**Screening films with (11-20) faces by electron affinity**

Among 10 films with (11-20) faces, the target is an electron affinity of 4.6 eV to within 0.1 eV. Calculations use PBEsol in GPAW 26.7.0 and treat one candidate at a time. All calculations used structures relaxed beforehand with LDA.

Earlier calculations give the band gap of each candidate, listed below.

```
candidate       crystal structure                   film  band gap (eV)
GaInN2(11-20)                P3m1                  5.0 Å            0.6
ZnCdO2(11-20)                 R3m                  8.3 Å            0.8
GaInAsN(11-20)                R3m                  7.1 Å            0.2
LiGaO2(11-20)                R-3m                  5.8 Å            2.6
HfSiC2(11-20)                P3m1                 10.0 Å            1.3
Al2GaP3(11-20)               P3m1                  3.8 Å            2.1
BiSb(11-20)                   R3m                  6.6 Å            0.2
GaInSb2(11-20)                R3m                  4.4 Å            1.1
NaYF4(11-20)                    –  8 Å, Y at the surface            6.2
GaAlP2(11-20)                P3m1                  7.6 Å            1.8
```

Within films with (11-20) faces, earlier results link a larger band gap to a smaller electron affinity in most cases. Candidates are chosen with this in mind. The search begins with LiGaO2(11-20), which gives 3.3 eV. Below target, so the search moves to GaInN2(11-20), with a smaller band gap (0.6 eV), and obtains 4.6 eV. This is the crystal the search was looking for.